**Matching the minimum direct gap of GeC (zinc blende) to a goal through the biaxial strain in the (001) plane**

Using GFN1-xTB in tblite, we look for the biaxial strain in the (001) plane that brings the minimum direct gap of GeC (zinc blende) to 3.226 eV, with a tolerance of 0.030 eV. The available settings are limited to -2, -1, 0, +1 and +2 %.

Starting at +2 %, the result is 2.636 eV. The value from the first run, made at one end of the range of settings, is too low. The remaining candidates all lie on one side of it. Taking +1 % next, we get 2.826 eV.

The last two runs, joined by a straight line, put the target at roughly −1.1 %. At −1 %, the closest setting to that, the result is 3.133 eV. Drawing a straight line through the last two results, we expect the target near −1.6 %. We take the closest available setting, −2 %, and get 3.243 eV. The result is close enough to the target, so we are done after four runs.

The table below lists all the runs described above, in the order in which they were made.

<table>
<tr><th>strain (%)</th><th>minimum direct gap (eV)</th></tr>
<tr><td>2</td><td>2.636</td></tr>
<tr><td>1</td><td>2.826</td></tr>
<tr><td>−1</td><td>3.133</td></tr>
<tr><td>−2</td><td>3.243</td></tr>
</table>